## Finding a crystal with the wanted volume per atom among crystals of four elements

We have 13 crystals of four elements and want the one whose volume per atom is 19.0 Å³, give or take 0.9 Å³. Using PET-OMat-S in UPET 0.3.1, we compute the volume per atom candidate by candidate. Here are the candidates with their known mean atomic mass:

```
candidate             mean atomic mass (u)
La2TiNiO6 (Fm-3m)                       48
TiMoSiC (R3m)                           46
La2TiAlSe6 (Fm-3m)                      83
GaIn2AsP2 (Cm)                          73
Ba2VBiO6 (P4/mmm)                       63
Al2GaP2N (P3m1)                         33
GaIn3Bi3As (Pmm2)                      140
GaInAsN (I2_12_12_1)                    68
CoNiSi2Ge2 (R3m)                        53
MgCd2HgS4 (I-42m)                       72
Pb4TeSeS2 (P3m1)                       137
Al4InSb4N (R3m)                         72
La2ZnPd2Sn (Pc)                        112
```

Earlier results give a guide for crystals of four elements: when the mean atomic mass is higher, the volume per atom is mostly larger as well.

1. The first candidate, TiMoSiC, comes out at 13.0 Å³.
2. Too low, so we move to a higher mean atomic mass and try MgCd2HgS4 (72 u), which gives 25.5 Å³.
3. That is too high, so next we take a crystal with a lower mean atomic mass: La2TiNiO6, whose mean atomic mass is 48 u. It gives 12.1 Å³.
4. By a linear estimate, the target should sit at a mean atomic mass near 60 u. So we try Ba2VBiO6, whose mean atomic mass of 63 u is closest, and obtain 15.4 Å³.
5. The value is too low. Going to a higher mean atomic mass, the next candidate is GaInAsN at 68 u, giving 19.2 Å³.

This crystal meets the target, and we stop after five runs.